Goal: the biaxial strain in the (001) plane at which the density of Ba4Zn2Bi2AsP (Cm) reaches 5.93 g/cm³, within 0.02 g/cm³. Calculations use PET-OMat-S+D3(BJ) in UPET. The choice is limited to -1.5, 0, +1.5 and +3 %. Runs at other settings are not possible.

Starting point: +3 %. Result: 5.81 g/cm³. The value so far is too low. It is known that stretching a crystal usually lowers its density. So the next setting is +1.5 %. It gives 5.93 g/cm³. This is close enough. The search is complete after two runs.